### Picking a crystal with a given mean nearest-neighbour distance from crystals that contain lead

The question here is which of 13 crystals that contain lead has a mean nearest-neighbour distance of 1.9886 Å, within 0.0200 Å. We calculate the mean nearest-neighbour distance for one candidate at a time with SevenNet-0+D3(BJ) in SevenNet. We already have the mean atomic mass for each candidate, so we list it here:

| candidate | structure | mean atomic mass (u) |
|---|---|---|
| Ba2TiPbO6 | P4/mmm | 62.57 |
| Sn3PbO4 | Amm2 | 78.42 |
| SrCaSnPbO6 | Cm | 54.96 |
| ZrSnPb2O6 | Cm | 72.03 |
| MgPbO2 | P4mm | 65.88 |
| TiAl2PbO6 | P4/mmm | 40.50 |
| In2Pb2O5 | Ima2 | 80.45 |
| Ba2ZrPbO6 | P4/mmm | 66.91 |
| SrTi2PbO6 | P4/mmm | 48.65 |
| CaHf2PbO6 | Imm2 | 70.03 |
| Zn5Pb2Te6S | R3m | 109.93 |
| Cd5PbSe3S3 | Cm | 91.86 |
| Ba2HfPbO6 | P4/mmm | 75.63 |

For crystals that contain lead, earlier results suggest that the mean atomic mass and the mean nearest-neighbour distance tend to rise together: a higher mean atomic mass mostly means a larger mean nearest-neighbour distance. That guides which candidate to try. The first candidate, In2Pb2O5, gives 2.1806 Å. Too high, so the next candidate should have a lower mean atomic mass. We take Ba2TiPbO6 (62.57 u) and get 2.1976 Å. Ba2TiPbO6 does not follow the rule of thumb: its result moved away from the target. So the mean atomic mass is not everything, and we continue. To bring the value down, we choose a crystal with a lower mean atomic mass, namely TiAl2PbO6 (40.50 u). The result is 1.9746 Å. This crystal meets the target of 1.9886 Å within the tolerance, and the search ends.